Among 13 crystals that contain aluminium, the one with a minimum direct gap of 3.30 eV, within 0.10 eV, is sought. The minimum direct gap is calculated for one candidate at a time with HSE06 in PySCF. The crystal structures were relaxed beforehand with r2SCAN.

The following table gives the known mean atomic mass of each candidate.

| candidate | structure | mean atomic mass (u) |
|---|---|---|
| AlAgTeS | Pmm2 | 74 |
| GaAl3N4 | P-4m2 | 26 |
| AlGa2InSb4 | Pmm2 | 96 |
| Al2SbP | R3m | 52 |
| AlIn3Sb2As2 | C2 | 96 |
| Al3AsPN | Imm2 | 33 |
| AlP | wurtzite | 29 |
| AlInSbP | P3m1 | 74 |
| Al2AsP | P-4m2 | 40 |
| AlInAsP | Pmm2 | 62 |
| Al4As3P | Amm2 | 45 |
| Al2InSbAs2 | Imm2 | 73 |
| AlAs | zinc blende | 51 |

In earlier results for crystals that contain aluminium, the mean atomic mass and the minimum direct gap mostly change in opposite directions. This relation, limited to crystals that contain aluminium, served as a guide in the search.

The first candidate is Al2InSbAs2, for which a minimum direct gap of 1.08 eV is obtained. A crystal with a lower mean atomic mass is required because the result lies below the target. AlP, with a mean atomic mass of 29 u, is calculated next and gives 3.28 eV. This is within the tolerance of the target, 3.30 eV, and this crystal is therefore identified as the one sought. The search ended after two runs.